For Ag2GeO2 (C2/c), we search for the strain along [001] under uniaxial stress that gives a band gap of 1.20 eV within 0.01 eV. The calculations use PBEsol in VASP. Calculations are possible at 0, +1, +2 and +3 % and at no intermediate or further settings.

Our first run uses 0 % and returns 1.15 eV. A first result below the target at the outermost setting leaves only one direction open. The search therefore turns to +2 % and finds 1.24 eV. The last two runs, joined by a straight line, point to about +1.1 %. At +1 %, the nearest available setting, the result is 1.20 eV. With this value inside the tolerance, no further run is needed.